Using VASP 6.6.1 with r2SCAN, we search for the strain along [0001] under uniaxial stress giving Si2Ge2SnC (P3m1) a mean nearest-neighbour distance of 2.2107 Å, within 0.0007 Å. Only the settings -3, -2, -1 and 0 % are available for runs.

A first run at -3 % returns 2.2006 Å.

It is known that stretching a crystal usually moves its atoms apart. As the current value is too low, the search moves to -1 % and obtains 2.2107 Å. That is close enough to the target of 2.2107 Å, and the search stops here.